## Searching among crystals that contain arsenic for a chosen shear modulus

The aim is to find which of 11 crystals that contain arsenic has a shear modulus of 14 GPa, within 3 GPa. The shear modulus is calculated with PET-OMAD-S in UPET, one candidate at a time.

The table below gives the mean nearest-neighbour distance of each candidate, taken from earlier calculations.

| candidate | structure | mean nearest-neighbour distance (Å) |
|---|---|---|
| Al2InSbAs2 | I-4m2 | 2.5423 |
| WAs2 | C2/m | 2.5354 |
| Ga3As2N | I-4m2 | 2.2401 |
| Nb4AsP3 | Fdd2 | 2.5250 |
| Ga4SbAs3 | I-42m | 2.4778 |
| In4SbAs2P | Cm | 2.6156 |
| CaLiAs | P-62m | 2.8056 |
| SrAs2O6 | P-31m | 1.9401 |
| Ga4In3Sb2As5 | R3m | 2.5483 |
| Na3As2PI2 | Fmm2 | 2.7343 |
| NaAsSe2 | R3m | 2.7772 |

Earlier results for crystals that contain arsenic show that those with a larger mean nearest-neighbour distance mostly have a lower shear modulus. This trend guides the choice of the next candidate.

1. The search starts with SrAs2O6. Its calculated shear modulus is 58 GPa.
2. Since the last result is too high, Ga4SbAs3 is chosen next for its larger mean nearest-neighbour distance of 2.4778 Å. The calculation gives 37 GPa.
3. As the result exceeds the target, we turn to a crystal with a larger mean nearest-neighbour distance, namely Na3As2PI2 (2.7343 Å), which yields 7 GPa.
4. A straight line through the last two results puts the target at a mean nearest-neighbour distance of about 2.6745 Å. Of the crystals left, In4SbAs2P comes nearest (2.6156 Å), and it gives 24 GPa.

The search for a crystal with a target of 14 GPa stops here without a result. Judging from the computed values and the guiding rule, such a crystal would need a mean nearest-neighbour distance between 2.6156 Å and 2.7343 Å, and no candidate left to try lies in that interval. The nearest value came from Na3As2PI2, which reached 7 GPa.